## Si5Ge5Sn2 (P3m1): setting the volume per atom by strain along [11-20] under uniaxial stress

Target: a volume per atom of 24.708 Å³ for Si5Ge5Sn2 (P3m1), within 0.020 Å³. The setting varied is strain along [11-20] under uniaxial stress, and each run uses PBE in Quantum ESPRESSO 7.5. The choice of setting is confined to 0, +1, +2 and +3 %.

Starting at 0 % gives 24.263 Å³. So far the value is too low. It is known that stretching a crystal usually gives it more volume. Accordingly, +1 % is tried next and gives 24.410 Å³.

A linear estimate from the last two runs puts the target near +3.0 %. The closest setting available, +3 %, gives 24.701 Å³. That meets the target of 24.708 Å³ within the tolerance, and the search stops after three runs.